It is to be determined which of 11 crystals of space group P4mm reaches an elastic constant C13 of 113.1 GPa, with a tolerance of 5.0 GPa. The calculations are run one candidate at a time in the unnamed plane-wave code, with r2SCAN.

Values of volume per atom, known for each candidate from previous calculations, are summarised in the following table.

| candidate | volume per atom (Å³) |
|---|---|
| TiTaW2 | 16.5 |
| Al3NiPtRh | 13.1 |
| ZrHfTi2N4 | 10.8 |
| CuAgIrRu | 14.2 |
| PtRhRu2 | 14.0 |
| CaSnO2 | 17.8 |
| TiWGe2 | 15.5 |
| ZrTi2NbN4 | 10.5 |
| Al3CoNiPt | 12.5 |
| TaWSi2Ge2 | 14.7 |
| BaSnO2 | 18.6 |

Previous calculations on crystals of space group P4mm mostly show a lower elastic constant C13 for those with a larger volume per atom. The search was guided accordingly.

1. The first candidate is PtRhRu2, for which 206.3 GPa is obtained.
2. With the result above the target, CaSnO2 is calculated next, as its volume per atom of 17.8 Å³ is larger. This yields 17.4 GPa.
3. The linear estimate from the last two results is a volume per atom of about 15.9 Å³. The remaining candidate nearest to that is TiWGe2, at 15.5 Å³, and it gave 114.1 GPa.

With this, the sought crystal is found, and no further candidates were calculated.